### A target surface energy among films with (001) faces

Which of 16 films with (001) faces has a surface energy of 2.787 J/m², within 0.090 J/m²? We calculate surface energy for one candidate at a time, at the rigid-ion Morse level with LAMMPS. Previously calculated values of the mean nearest-neighbour distance for all candidates are collected in the table that follows.

```
candidate     crystal structure    film  mean nearest-neighbour distance (Å)
MgSn2O5(001)               Cmcm  10.2 Å                                 1.96
Mg2ZnO3(001)               Immm  18.1 Å                                 2.08
Al4GeO8(001)               C2/m  22.8 Å                                 1.75
Si3GeO8(001)               Immm   9.2 Å                                 1.74
TiO2(001)              I4_1/amd   7.3 Å                                 1.92
ZnGeO3(001)                Pnma  10.0 Å                                 1.89
ZrTiO4(001)                P2/c  12.7 Å                                 1.94
SrZnO2(001)                Pnma  16.9 Å                                 2.09
SiO2(001)                rutile   4.0 Å                                 1.59
Ba2SnO4(001)             I4/mmm  13.2 Å                                 2.27
Si2SnO6(001)               C2/c   5.1 Å                                 1.65
SrSnO3(001)                Pnma   8.7 Å                                 2.10
Ba2TiO4(001)             I4/mmm  13.5 Å                                 2.21
MgGeO3(001)                Pnma   7.4 Å                                 1.87
SnO2(001)              P4_2/mnm   4.8 Å                                 1.94
ZrO2(001)              P4_2/mnm   6.5 Å                                 2.03
```

Earlier results for films with (001) faces indicate that those with a larger mean nearest-neighbour distance mostly have a lower surface energy, which is used to guide the search.

Starting with Si3GeO8(001) yields 1.938 J/m².

Next is SiO2(001), whose mean nearest-neighbour distance of 1.59 Å is smaller. Its result is 2.758 J/m².

This identifies the crystal sought, which concludes the search.